# Crystals that contain gallium with a target Young's modulus: a computational search

We search 9 crystals that contain gallium for a Young's modulus of 106.0 GPa, allowing a tolerance of 2.0 GPa. Each candidate is treated individually with MACE 0.3.16 at the MACE-MPA-0 level.

Previously calculated values of the mean nearest-neighbour distance are available for all candidates and are reported in the table that follows.

```
candidate       structure  mean nearest-neighbour distance (Å)
GaAuGeTe3Se            P1                               2.5708
GaP           zinc blende                               2.3848
GaAlSb2              Ima2                               2.6844
AlGa3In2AsP5           Cm                               2.4323
Al4Ga2As5P             Cm                               2.4504
AlGaInSb2As            Cm                               2.6038
GaIn2Sb3            I-4m2                               2.7824
GaIn4Sb3As2           R3m                               2.7185
Ga2SiS              I-42d                               2.4026
```

Earlier results for crystals that contain gallium show that those with a larger mean nearest-neighbour distance mostly have a lower Young's modulus. This tendency guides the choice of candidates.

The search starts with GaIn2Sb3, which gives 51.7 GPa. This result is too low, so a crystal with a smaller mean nearest-neighbour distance is chosen next: AlGa3In2AsP5, with a mean nearest-neighbour distance of 2.4323 Å. It gives 92.5 GPa. The value lies below the target. The next candidate, GaP, has a smaller mean nearest-neighbour distance of 2.3848 Å and gives 105.6 GPa. Accordingly, this is the crystal in question, and the search ends here.